Calculations with PBE, carried out in VASP, are used to find the share of Rb replaced by Cs at which Rb3BrO (Pm-3m) has a volume per atom of 40.76 Å³, to within 0.30 Å³. At settings other than 0, 16.7, 50, 83.3 and 100 %, no runs could be done.

A first run is made at 0 %. It gives 34.71 Å³. The first run was made at one end of the available range of settings, and its value was too low. Only settings on one side therefore remain, and the next run, at 16.7 %, gives 35.73 Å³. A straight line fitted through the two latest points meets the target near 99 %. The closest setting available, 100 %, yields 40.84 Å³. This lies within the tolerance, and the search ends after three runs.

The runs are summarized below in the order in which they were performed.

| share replaced (%) | volume per atom (Å³) |
|---|---|
| 0 | 34.71 |
| 16.7 | 35.73 |
| 100 | 40.84 |